The question is which of 11 crystals of two elements has a density of 13.13 g/cm³, within 0.20 g/cm³. The density is calculated for one candidate at a time with PBE in CP2K. As a guide, the mean atomic mass of all candidates is listed here.

```
candidate           mean atomic mass (u)
MoTe2 (P6_3/mmc)                   117.0
CuO (P4_2/mmc)                      39.8
MgAu (CsCl type)                   110.6
GeSe (zinc blende)                  75.8
SnO2 (rutile)                       50.2
TiAs (P4/mmm)                       61.4
CdAu (CsCl type)                   154.7
CdF2 (R-3m)                         50.1
CuO (R3m)                           39.8
AgBr (CsCl type)                    93.9
CaSe (zinc blende)                  59.5
```

In crystals of two elements, the mean atomic mass and density have tended to move together in earlier results: a higher mean atomic mass mostly means a higher density. That guides the search.

The first candidate, TiAs, gives 5.44 g/cm³.

Too low, so the next choice is MoTe2, whose mean atomic mass is higher at 117.0 u. The result is 6.97 g/cm³.

This is too low. Going to a higher mean atomic mass leads to CdAu, at 154.7 u, which gives 13.01 g/cm³.

So this is the one, and the search ends after three runs.